The task is to find the share of O replaced by N at which the lattice parameter a of CuO (P4_2/mmc) reaches 2.9305 Å, within 0.0006 Å. This is determined by calculations with MACE-MPA-0 in MACE. Calculations are available only at the following settings: 0, 6.25, 12.5 and 25 %.

A first calculation at 25 % yields 2.9219 Å. Run 1 was made at an extreme setting. Its result falls short of the target, which leaves the settings on one side as the only candidates. 12.5 % follows and yields 2.9295 Å. The last step went in the right direction but not far enough, so the next run is at 6.25 %. It gives 2.9323 Å. The search ends without a match. Between the adjacent settings 6.25 % and 12.5 % the result crosses the target of 2.9305 Å, yet both results lie outside the tolerance. Best result: 2.9295 Å, at 12.5 %. Estimated setting for 2.9305 Å by linear interpolation: about 10.3 %.